The question here is which of 14 crystals of space group R-3m has a formation energy of -0.765 eV/atom, within 0.060 eV/atom. The formation energy is calculated with PBE in CP2K 2026.2, one candidate at a time.

The table below lists the mean nearest-neighbour distance of each candidate, taken from earlier calculations.

| candidate | mean nearest-neighbour distance (Å) |
|---|---|
| K4PdPtF12 | 2.19 |
| ZrCdN2 | 2.31 |
| Y3AlN4 | 2.35 |
| TiCu | 2.73 |
| CoNiSi4 | 2.31 |
| Hf2SiC | 2.40 |
| WMo | 2.73 |
| Li4Au | 2.82 |
| ZrHfC2 | 2.33 |
| ScGa6InN8 | 2.17 |
| W2SiC | 2.27 |
| TaAl4Co | 2.51 |
| Ni4CuAgSn2 | 2.59 |
| Cu3AgSe2 | 2.58 |

The choice is guided by what earlier results show for crystals of space group R-3m: where the mean nearest-neighbour distance is larger, the formation energy is mostly higher as well.

The first candidate is Li4Au, whose formation energy comes out at -0.158 eV/atom.

Since the result exceeds the target, the next choice is Ni4CuAgSn2, whose mean nearest-neighbour distance of 2.59 Å is smaller. It yields 0.004 eV/atom.

The result for Ni4CuAgSn2 moved away from the target, against the rule of thumb, so the mean nearest-neighbour distance is not all that counts. The search continues. Since the result exceeds the target, the next choice is Y3AlN4, whose mean nearest-neighbour distance of 2.35 Å is smaller. It yields -1.465 eV/atom.

A straight line through the two latest results meets the target at a mean nearest-neighbour distance of about 2.46 Å, so the next candidate is TaAl4Co, at 2.51 Å. It yields 0.072 eV/atom.

The last two results, joined by a straight line, suggest a mean nearest-neighbour distance of about 2.42 Å. Among those left, Hf2SiC (2.40 Å) is closest. The result is -0.804 eV/atom.

This crystal meets the target of -0.765 eV/atom, and the search stops after five runs.